We now ask which of 13 crystals that contain tantalum has a formation energy of −0.66 eV/atom, within 0.05 eV/atom. The formation energy is calculated with PET-OMAD-S in UPET, one candidate at a time.

Before starting, it helps to recall the mean nearest-neighbour distance of the candidates, known from earlier calculations:

<table>
<tr><th>candidate</th><th>structure</th><th>mean nearest-neighbour distance (Å)</th></tr>
<tr><td>Ta5Pt2W</td><td>P-4m2</td><td>2.621</td></tr>
<tr><td>ZrHf2TaN4</td><td>R-3m</td><td>2.221</td></tr>
<tr><td>Ta3Nb5N8</td><td>Imm2</td><td>2.186</td></tr>
<tr><td>Ta2Nb3P5</td><td>R-3m</td><td>2.476</td></tr>
<tr><td>TiTaC2</td><td>R3m</td><td>2.049</td></tr>
<tr><td>HfTaCN</td><td>R3m</td><td>2.215</td></tr>
<tr><td>Ta3NbWMo3</td><td>Cmm2</td><td>2.750</td></tr>
<tr><td>TaNbN2</td><td>Pmma</td><td>2.192</td></tr>
<tr><td>Ta2PN2Cl</td><td>Pc</td><td>2.202</td></tr>
<tr><td>TaW3</td><td>Cmmm</td><td>2.730</td></tr>
<tr><td>Sc3Ta3Ga2N2</td><td>Amm2</td><td>2.277</td></tr>
<tr><td>ScTaC2</td><td>Imma</td><td>2.222</td></tr>
<tr><td>Zr2TiTaSi8</td><td>Amm2</td><td>2.529</td></tr>
</table>

To choose among the candidates, we use a trend seen in earlier results for crystals that contain tantalum: those with a larger mean nearest-neighbour distance mostly show a higher formation energy.

We begin with Ta3NbWMo3, which gives −0.07 eV/atom. The result is above the target. We therefore choose a candidate with a smaller mean nearest-neighbour distance, namely Ta2Nb3P5 at 2.476 Å, and obtain −0.63 eV/atom. This is close enough to the target, so we have found the crystal in question.